NbSbO4 (Cmmm): search over pressure for a target lattice parameter c

Target for NbSbO4 (Cmmm): a lattice parameter c of 3.2087 Å, within 0.0030 Å. I change the pressure and calculate each setting with PET-OMat-S in UPET 0.3.1. I can only run the calculations at 0, 4, 8 and 12 GPa.

First setting tried: 0 GPa. Result: 3.2319 Å.

Result is too high. From physics, pressure usually shortens the lattice parameters. Next I ran 8 GPa, and it gave 3.2030 Å.

The results at 0 GPa and 8 GPa bracket the target. I ran 4 GPa between them and got 3.2168 Å.

End of search, no setting found. The results for the neighbouring settings 4 GPa and 8 GPa bracket 3.2087 Å, yet both miss the tolerance. Best is 8 GPa, giving 3.2030 Å. By linear interpolation the target would sit near 6.3 GPa.